**Tuning the electron affinity of GaTe (single layer) by biaxial strain in its plane**

Target: an electron affinity of 4.02 eV for GaTe (single layer), within 0.01 eV. Parameter: biaxial strain in its plane. Method: LDA in CP2K. Permitted settings for the runs: 0, +0.8, +1.6 and +2.4 %.

The search starts at 0 %, with a result of 3.96 eV. Because the first run was made at an end setting and gave a value below the target, the search can continue on one side only. The next run uses +0.8 % and gives 3.99 eV. The linear estimate is +1.60 %. The next run is therefore at +1.6 %, and it gives 4.02 eV. This is within the tolerance, and the search ends.